We want the pressure that brings the lattice parameter a of CO2 (Cmce) to 5.20 Å, allowing 0.01 Å either way. Calculations with rVV10 in the unnamed code settle this. Calculations are only available at the following settings: 0, 0.5, 1 and 2 GPa.

The starting point is 0 GPa, with a result of 5.37 Å.

The value so far is too high. Since pressure usually shortens the lattice parameters, the next setting to try is 1 GPa, which gave 5.20 Å. That is within the tolerance, so the search stops here.